**Tuning the density of TaSiC2 (P3m1) by biaxial strain in the (0001) plane**

Runs with PBE in VASP 6.6.1 are used to find the biaxial strain in the (0001) plane at which TaSiC2 (P3m1) reaches a density of 7.774 g/cm³. A deviation of up to 0.010 g/cm³ is accepted. The settings available for runs are -1, -0.5, 0, +0.5 and +1 %, and no others.

At 0 %, the first run yields 7.798 g/cm³. The value so far is too high. We know that stretching a crystal usually lowers its density. This points to +1 % as the next setting. It gives 7.687 g/cm³. The results at 0 % and +1 % bracket the target. So we try +0.5 %, which lies between them. The result is 7.742 g/cm³. Between 0 % and +0.5 % the result passes the target of 7.774 g/cm³. Still, neither setting comes within the tolerance. We report 0 %, with 7.798 g/cm³, as the closest. The target would be reached at about +0.21 % on a straight line between them.